**Searching crystals that contain zinc for a crystal with a target maximum zone-centre phonon frequency without LO shift**

Among 12 crystals that contain zinc, I searched for one whose maximum zone-centre phonon frequency without LO shift is 217 cm⁻¹ to within 10 cm⁻¹. Each candidate was calculated separately with PET-MAD-S 1.6 in UPET.

I start from the volume per atom of the candidates, which earlier calculations have already determined. The values are listed below.

| candidate | structure | volume per atom (Å³) |
|---|---|---|
| Zn2CdO3 | Imm2 | 13.085 |
| CaZn2SbP | P3m1 | 22.089 |
| MgZnO2 | R3m | 11.810 |
| LaZn3As2P | P-6m2 | 27.958 |
| BaZnPdSb2 | P4/nmm | 25.256 |
| ZnO | wurtzite | 11.802 |
| Zn5Te3Se2 | R3m | 26.169 |
| Zn3CdSeS3 | Amm2 | 21.742 |
| ZnAg2SiS4 | I-4 | 20.800 |
| Zn2Cd2TeSe3 | Pmm2 | 27.061 |
| ZnAl | P4/mmm | 15.670 |
| Zn5Te2Se2S | R3m | 24.338 |

I guide the choice by a trend seen in earlier results for crystals that contain zinc: those with a larger volume per atom mostly have a lower maximum zone-centre phonon frequency without LO shift. Starting candidate: ZnO, result 545 cm⁻¹. The result is above the target. Next came Zn5Te3Se2, with a larger volume per atom of 26.169 Å³, which gave 226 cm⁻¹. With this result inside the tolerance, I have found the crystal, after two runs.